Task: find which of 9 crystals of three elements has an effective hole mass of 1.144 mₑ, within 0.080 mₑ. The effective hole mass is calculated for one candidate at a time, with rSCAN in VASP. Geometry relaxation was done with a different method, PBEsol, before these calculations. Band gap for each candidate, known from earlier calculations:

```
candidate,structure,band gap (eV)
YNbO4,Cmmm,2.7
Al2Ga3P5,Imm2,1.9
SnTeO4,Cmmm,0.8
CsPbI3,I4/mcm,1.7
Al3Ga4Sb7,R3m,0.7
Si7SnC8,R3m,0.9
Zr3TiO8,Pmm2,3.0
AlGa3O6,Cm,3.4
TiSi6C7,R3m,1.1
```

In earlier results for crystals of three elements, band gap and effective hole mass mostly rise together. A larger band gap points to a larger effective hole mass. The next candidate is picked on that basis.

1. Run 1 is AlGa3O6. The effective hole mass comes out at 3.174 mₑ.
2. The result is above target. We move to a smaller band gap and pick CsPbI3 (1.7 eV). Result: 0.206 mₑ.
3. A linear estimate puts the target at about 2.2 eV in band gap. The nearest candidate left is Al2Ga3P5, with 1.9 eV. Result: 0.282 mₑ.
4. Below target. Next candidate: YNbO4, whose band gap is larger at 2.7 eV. Result: 2.296 mₑ.

The search ends here without a match. The expected band gap lies between 1.9 eV and 2.7 eV. This follows from the data collected and the rule used to pick candidates. The untried candidates all lie outside this range. Al2Ga3P5 came closest, with 0.282 mₑ.